At which share of Sn replaced by Si would the volume per atom of Ge11Sn5 (Pm) come to 25.444 Å³, within 0.100 Å³? We answered this with GFN1-xTB runs in tblite. The search was limited to the settings for which runs were possible, namely 0, 40, 60 and 80 %.

The search began at 60 %, with a result of 24.778 Å³.

The value was below the target, and the direction was not yet known, so we tried 80 % next. This gave 24.075 Å³.

Following a straight line through the previous two runs to about 41 %, we ran at the nearest setting, 40 %, and obtained 25.485 Å³.

It was within the tolerance, so the search stopped there.